Target: a phonon-limited hole mobility at 300 K of 220.97 cm²/(V s) for InP (zinc blende), give or take 4.00 cm²/(V s). The setting to find is the biaxial strain in the (001) plane. Calculations are done with PBEsol in Quantum ESPRESSO. The mobility also draws on other calculations: HSE06 bands from VASP, and GGA electron–phonon couplings from Quantum ESPRESSO. The available settings are -1.5, -1, -0.5 and 0 %. There are no runs at any other setting.

First run, at -1.5 %: 246.89 cm²/(V s).

Too high at an extreme setting means the search can only move one way. The next run uses -1 % and returns 219.98 cm²/(V s). That meets the target of 220.97 cm²/(V s) within the tolerance, which ends the search.